Calculations with PBEsol in Quantum ESPRESSO 7.5 are made, one candidate after another, to find which of 9 films that contain yttrium reaches a band gap of 3.620 eV within 0.100 eV. Previous calculations have established the mean nearest-neighbour distance of all candidates. The values are collected in the table that follows.

| candidate | crystal structure | film | mean nearest-neighbour distance (Å) |
|---|---|---|---|
| YAlO3(11-20) | P3m1 | 6.6 Å | 1.875 |
| YP(001) | rock salt | 11.2 Å | 2.764 |
| YIn2N3(001) | – | 7 Å, In at the surface | 2.361 |
| LaYO3(11-20) | P3m1 | 5.7 Å | 2.198 |
| YSb(001) | rock salt | 12.2 Å | 3.020 |
| YAlN2(11-20) | P3m1 | 6.9 Å | 1.965 |
| Y2In(10-10) | P6_3/mmc | 4.6 Å | 3.093 |
| YSc2N3(110) | I4/mmm | 4.6 Å | 2.152 |
| LaYSc2O6(010) | Cm | 5.2 Å | 2.030 |

Earlier results for films that contain yttrium show that those with a larger mean nearest-neighbour distance mostly have a smaller band gap. This guides the choice of candidates. The first candidate is YIn2N3(001), for which the band gap comes out as 0.000 eV. As the result falls short of the target, the next candidate should have a smaller mean nearest-neighbour distance. YAlO3(11-20), with 1.875 Å, gives 3.630 eV. Its value lies within the tolerance, and this crystal is accordingly the one that was sought. The search required two runs.